Pressure required for a chosen lattice parameter c in Ge6Te2Se3S (C2/m)

Target: a lattice parameter c of 7.996 Å for Ge6Te2Se3S (C2/m), to within 0.010 Å, by varying the pressure. Calculations were done with r2SCAN in GPAW. The settings open to us are limited to 0, 1.5, 3 and 4.5 GPa.

Starting at 0 GPa, we obtain 8.088 Å. Pressure usually shortens the lattice parameters, as is well established. With the value too high, the search moves to 3 GPa and obtains 7.930 Å.

From the last two runs, a linear estimate gives roughly 1.7 GPa. The run at 1.5 GPa, the closest available, yields 7.993 Å. That falls within the tolerance, which ends the search after three runs.